Which of 8 crystals that contain zirconium has an effective hole mass of 2.33 mₑ, within 0.08 mₑ? The effective hole mass is calculated with r2SCAN in VASP, one candidate at a time. Before these calculations, the structures had been relaxed with PBEsol. We begin from earlier calculations, which give the following band gap for the candidates.

```
candidate   structure  band gap (eV)
Ba2ZrHfO6       Fm-3m          3.896
ZrHfSi2S8       I-4m2          1.973
ZrHfSi2Se8      I-4m2          1.072
ZrTi2Pb3O9     P4/mmm          1.978
ZrHf2TiSe8        I-4          0.480
Ca3ZrTi2O9      P-3m1          2.780
Zr2SiGeO8        Pmmm          2.008
ZrHfSi2O8       I-4m2          5.402
```

The choice is guided by earlier results for crystals that contain zirconium, in which a larger band gap mostly comes with a larger effective hole mass. For the first candidate, ZrTi2Pb3O9, the calculation gives 0.45 mₑ. The result is below the target. We therefore turn to a crystal with a larger band gap, namely Ba2ZrHfO6 (3.896 eV), and obtain 1.20 mₑ. To bring the value up, we pick a crystal whose band gap is larger: ZrHfSi2O8, at 5.402 eV. The result is 2.36 mₑ. Since this result lies within the tolerance, this crystal is the one sought.